This entry searches 14 crystals that contain arsenic for one with a volume per atom of 22.27 Å³, allowing 0.40 Å³. I calculate candidates in turn with LDA, using SIESTA. The mean atomic mass of each candidate is already known and is listed below.

```
candidate          mean atomic mass (u)
TaAsBr (P-6m2)                      112
AlBSbAs (P3m1)                       59
In4As3P (Amm2)                       89
Ba4As2O (I4/mmm)                    102
Al3Ga3As5N (Pmm2)                    57
Ga2In2As3P (Pm)                      78
GeAs2Te2S2 (R3m)                     77
NaMgAs (P4/nmm)                      41
GaIn2SbAs2 (P3m1)                    95
GaInAs2 (R3m)                        84
NbMoAs4 (Cm)                         81
B4AsPN2 (Imm2)                       22
Ga3AsPN (P2_1)                       55
In3As2P (C222)                       88
```

Earlier results for crystals that contain arsenic show that those with a higher mean atomic mass mostly have a larger volume per atom. This guides the choice of the next candidate. First candidate: AlBSbAs, with a volume per atom of 20.43 Å³. Below target. The next choice is GeAs2Te2S2, with a higher mean atomic mass of 77 u, giving 22.48 Å³. That matches the target of 22.27 Å³, and the search stops after two runs.